To find the shear strain between [1-100] and [0001] that brings the minimum direct gap of PtS2 (CdI2 type) to 1.66 eV within 0.01 eV, runs with HSE06+D3 in VASP are made at several settings. Runs could be performed at 0, +1.12, +2.25 and +3.38 % and at no other settings.

Starting at +2.25 %, the value obtained is 1.68 eV. The value exceeds the target, and with only one run the direction is unknown. A second run at +1.12 % gives 1.73 eV. The direction was wrong. On the other side, at +3.38 %, the value is 1.63 eV. The search therefore ends without a match. Its closest result is 1.68 eV, obtained with +2.25 %. The target of 1.66 eV lies between the results for +2.25 % and +3.38 %, and a straight line through them would reach it at roughly +2.7 %.

For reference, the following table gathers every run described above in the sequence in which it was made.

```
strain (%)	minimum direct gap (eV)
2.25	1.68
1.12	1.73
3.38	1.63
```